## Si2Ge3SnN8 (Pm): biaxial strain in the (001) plane required for a given volume per atom

Task: find the biaxial strain in the (001) plane at which the volume per atom of Si2Ge3SnN8 (Pm) reaches 12.25 Å³, within 0.01 Å³. Calculations use LDA in Quantum ESPRESSO 7.5. Only 0, +0.5, +1 and +1.5 % are available as settings for the runs.

Run 1 at 0 %: 12.01 Å³.

Status: the value is too low. It is known that stretching a crystal usually gives it more volume. Setting +0.5 % lies on the side this indicates, and its result is 12.09 Å³.

The last two runs, joined by a straight line, point to roughly +1.50 %. Run at +1.5 %: 12.25 Å³.

This agrees with the target within tolerance, which ends the search.

The following table records each of the runs above in the sequence in which they were made.

```
strain (%)  volume per atom (Å³)
0                          12.01
0.5                        12.09
1.5                        12.25
```